At which pressure does the lattice parameter c of HfTeSe (C2/m) come to 6.4627 Å? The tolerance is 0.0100 Å. Runs are done with SCAN+rVV10 in VASP 6.6.1. The available settings are 0, 2, 4 and 6 GPa. No others can be run.

First setting 0 GPa. The value comes out as 6.6533 Å. The result is too high. From physics, pressure usually shortens the lattice parameters. That points to 4 GPa as the next setting. 4 GPa gives 6.5045 Å. By a straight line through the last two results, the target lies near 5.1 GPa. 6 GPa is the closest setting available. It yields 6.4381 Å. Result: no available setting fits. The target of 6.4627 Å falls between 4 GPa and 6 GPa. Neither result is within the tolerance. Best result: 6 GPa, with 6.4381 Å. A straight line between the two would hit the target near 5.3 GPa.